For Sc (hcp) we are looking for the strain along [0001] under uniaxial stress that gives a c-axis Drude plasma energy of 4.959 eV, with a tolerance of 0.010 eV. The calculations use r2SCAN in the unnamed plane-wave code. The settings we can run are -4.5, -3, -1.5 and 0 %, and those are the only ones available to us.

At 0 %, our first calculation comes out at 4.907 eV. Since the first run sat at one end of the range and its value was already too low, there is only one direction left to go. So we move to -3 %, which gives 5.051 eV. If we draw a straight line through the last two points, it hits the target near -1.1 %. So we run at -1.5 %, the closest available setting, and get 4.962 eV. This result is close enough to the target of 4.959 eV, which ends the search.

Here are all the runs described above, in the order they were made.

```
strain (%)  c-axis Drude plasma energy (eV)
0                                     4.907
-3                                    5.051
-1.5                                  4.962
```